The question is at which thickness of a film with (010) faces the mean nearest-neighbour distance of Ti3CoPd2Ge3 (Amm2) comes to 2.5045 Å, within 0.0010 Å. It is settled by PBE calculations run in the unnamed code. Calculations are available at 5.7, 11.5, 17.2 and 22.9 Å and at no other settings.

A first calculation at 17.2 Å yields 2.5075 Å. The value is above the target. A single run says nothing about direction, so 11.5 Å is tried as well and gives 2.5144 Å. Wrong direction. Going to the other side, to 22.9 Å, gives 2.5038 Å. The search ends with this run, as the result lies within the tolerance.

Table of these runs, chronological:

```
thickness (Å)  mean nearest-neighbour distance (Å)
17.2                                        2.5075
11.5                                        2.5144
22.9                                        2.5038
```